### Screening crystals that contain magnesium for a set minimum direct gap

The task: find, among 13 crystals that contain magnesium, a crystal whose minimum direct gap comes within 0.100 eV of 1.120 eV. The unnamed code computes one candidate after the other with PBEsol.

From earlier calculations, the volume per atom of each candidate is known. The values are as follows.

| candidate | structure | volume per atom (Å³) |
|---|---|---|
| MgO | wurtzite | 11.9 |
| MgCd4Te3Se2 | R3m | 31.4 |
| NaMgP | P6_3mc | 24.5 |
| Mg3BeTe4 | P-43m | 30.2 |
| MgPb2Se2S | Cmc2_1 | 26.4 |
| MgCd3Se2S2 | P3m1 | 25.8 |
| MgCd5Se6 | P3m1 | 27.8 |
| LaMg2NbO6 | Fm-3m | 15.2 |
| MgCdGe2P4 | I-4 | 22.0 |
| Mg5ZnO6 | Cm | 11.1 |
| Mg2AlAgS4 | I-42m | 21.6 |
| MgZn5Se6 | Pmm2 | 23.0 |
| MgGeAsP | I2_12_12_1 | 23.2 |

Earlier data on crystals that contain magnesium suggest that the volume per atom and the minimum direct gap move apart: a larger volume per atom mostly comes with a smaller minimum direct gap. The choice of candidates follows this. We begin with MgCdGe2P4, which gives 1.319 eV. Too high. We turn to MgGeAsP, whose volume per atom is larger at 23.2 Å³, and obtain 1.157 eV. This crystal fits the target, and the search finishes after two runs.